At which strain along [100] under uniaxial stress does NiPtRu2 (P4/mmm) reach a volume per atom of 13.63 Å³, within 0.01 Å³? We answer that by running PET-OMat-S calculations in UPET. We can only run it at -2.4, -1.2, 0, +1.2 and +2.4 %, so those are the settings to pick from.

At 0 %, the result is 13.57 Å³.

The value so far is too low, and we know that stretching a crystal usually gives it more volume. That points us to +1.2 %, which gives 13.63 Å³.

This result meets the target within the tolerance, and with two runs made, we're finished.